Pressure as a control parameter for the volume per atom of AlGaIn2S6 (P-6m2)

For AlGaIn2S6 (P-6m2), the pressure is sought at which the volume per atom comes to 20.820 Å³, with a tolerance of 0.050 Å³. The runs are PBEsol calculations performed in SIESTA 5.4.2. Only the settings 0, 1, 2 and 4 GPa are accessible to the calculations.

A first calculation at 0 GPa gives 21.077 Å³. The current value is too high. It is known that pressure lowers the volume per atom. The search therefore moves to 1 GPa, which yields 20.828 Å³. This value meets the target of 20.820 Å³ within the tolerance, and no further run is needed.